Using PBEsol in Quantum ESPRESSO, we searched among 13 crystals that contain strontium for one whose minimum direct gap is 2.19 eV, allowing a deviation of 0.09 eV, and calculated the candidates one by one. Earlier calculations have already given the formation energy for every candidate, and these values are collected in the following table.

```
candidate              formation energy (eV/atom)
SrAl2B2Se7 (R32)                            −0.56
SrAg2Se2 (P-3m1)                            −0.86
BaSrTiSnO6 (Pmm2)                           −2.77
Sr2CaSe3 (P-3m1)                            −2.06
Sr2ScVO6 (I4/m)                             −3.08
BaSrLi2F6 (P4/mmm)                          −3.51
Sr3SeS2 (P-3m1)                             −2.16
Sr2ZrHfO6 (P4mm)                            −3.40
KSrGeO3F (P-6m2)                            −2.22
SrCaTiSnO6 (Pmmm)                           −2.72
BaSrHfSnO6 (P4_2/mmc)                       −2.86
Sr2HfTiO6 (Amm2)                            −3.34
SrGa2O4 (Cc)                                −2.28
```

Earlier results for crystals that contain strontium show that those with a higher formation energy mostly have a smaller minimum direct gap, and this was used to guide the choice of candidates.

Our starting point was Sr2ScVO6, for which the calculation gave 1.44 eV. This is too low, so we turned next to a crystal with a lower formation energy, namely BaSrLi2F6, whose formation energy is −3.51 eV/atom. It gave 6.67 eV. Drawing a straight line through the two most recent results points to a formation energy of roughly −3.14 eV/atom. Among the candidates left, Sr2HfTiO6 lies closest, at −3.34 eV/atom, and its calculation returned 3.02 eV. Taken together, the results so far and the rule that guided the search place the wanted crystal at a formation energy between −3.34 eV/atom and −3.08 eV/atom, yet none of the untried candidates falls in that range, so the search ends here without a match. The closest result was that of Sr2ScVO6, at 1.44 eV.